## Finding the biaxial strain in the (0001) plane that gives GaInS2 (P-3m1) a chosen volume per atom

The question is which biaxial strain in the (0001) plane gives GaInS2 (P-3m1) a volume per atom of 23.8 Å³, with a tolerance of 0.1 Å³. Runs with PBE+D3 in CP2K settle it. The calculations cover only the settings -1.5, -0.75, 0 and +1.5 %.

We start the search at 0 %, which gives 24.4 Å³.

So far the value is too high. Given that stretching a crystal usually gives it more volume, the search turns to -0.75 %, where the calculation yields 24.2 Å³.

From a linear estimate through the last two points, the target lies at about -2.25 %. At -1.5 %, the closest available setting, the calculation gives 23.8 Å³.

The result is close enough to the target of 23.8 Å³, so no further run is needed.